## Finding a crystal with a given minimum direct gap among crystals that contain bismuth

We have 10 crystals that contain bismuth. We want one with a minimum direct gap of 3.016 eV, give or take 0.100 eV. Each candidate is calculated separately with r2SCAN in VASP 6.6.1. Before these calculations, the crystal structures had been relaxed. The method for that was PBE.

Before any run, we have the mean atomic mass of each candidate. It is listed below.

```
candidate,mean atomic mass (u)
Bi4AsBrO4 (C2/m),105.5
ScBiO3 (R3c),60.4
AlFe2BiO6 (R3),44.4
ScAlBi2O6 (Imm2),58.6
GaInBi2O6 (P-6m2),69.8
AgBiO2 (R-3m),87.2
Ba2TaBiO6 (R-3),76.1
Zr2Co2BiSb (R3m),105.2
CaMg2Bi2 (P-3m1),101.3
KZr2BiO6 (Pmm2),52.7
```

We can lean on earlier results for crystals that contain bismuth. In those, the minimum direct gap is mostly smaller where the mean atomic mass is higher. So we pick candidates with that in mind. Take ScBiO3 first. It gives 3.597 eV. The result is too high, so the next mean atomic mass should be higher. Ba2TaBiO6 has 76.1 u. It gives 2.973 eV. That is close enough to the target. This crystal is the one, and it took two runs to find.